**Searching among crystals of space group Cm that contain sulfur for a prescribed transverse speed of sound**

The question is which of 10 crystals of space group Cm that contain sulfur has a transverse speed of sound of 1.51 km/s, to within 0.03 km/s. The transverse speed of sound is calculated for one candidate at a time with the unnamed plane-wave code at the PBEsol level. For each candidate the volume per atom has been computed before, and the results are set out here.

```json
[
  {"candidate": "Zn2AlAgSe3S", "volume per atom (Å³)": 22.3},
  {"candidate": "ZnCd3HgS5", "volume per atom (Å³)": 23.6},
  {"candidate": "Cd3HgTeSe2S", "volume per atom (Å³)": 28.8},
  {"candidate": "ZnHg3Te2S2", "volume per atom (Å³)": 27.9},
  {"candidate": "K4Se5S", "volume per atom (Å³)": 29.0},
  {"candidate": "Mg2CdHg3S6", "volume per atom (Å³)": 24.3},
  {"candidate": "CaCu2SiSeS3", "volume per atom (Å³)": 19.9},
  {"candidate": "GaCd2AgSeS3", "volume per atom (Å³)": 23.6},
  {"candidate": "Zn2AlAgSO3", "volume per atom (Å³)": 13.7},
  {"candidate": "Sn4Se5S3", "volume per atom (Å³)": 25.2}
]
```

Which candidate to try is decided with reference to crystals of space group Cm that contain sulfur, for which earlier work shows that a larger volume per atom is mostly accompanied by a lower transverse speed of sound. The first candidate is Mg2CdHg3S6, whose transverse speed of sound comes out at 1.74 km/s. Being too high, the result points towards a larger volume per atom. The choice falls on ZnHg3Te2S2 (27.9 Å³), which gives 1.51 km/s. ZnHg3Te2S2 meets the target with 1.51 km/s, after two runs.